Question: at which pressure does the density of LaPb3 (Cu3Au type) reach 11.0 g/cm³, within 0.1 g/cm³? Calculations with PBE in GPAW 26.7.0 answer it. Runs are possible only at 0, 2, 4 and 8 GPa.

A run at 8 GPa opens the search with 11.7 g/cm³. With the value too high, the search turns to 2 GPa, because pressure raises the density. The run gives 10.7 g/cm³. A straight line through the last two results puts the target at roughly 3.8 GPa. At 4 GPa, the nearest setting available, the value is 11.0 g/cm³. With this result inside the tolerance, the search ends. It takes three runs in all.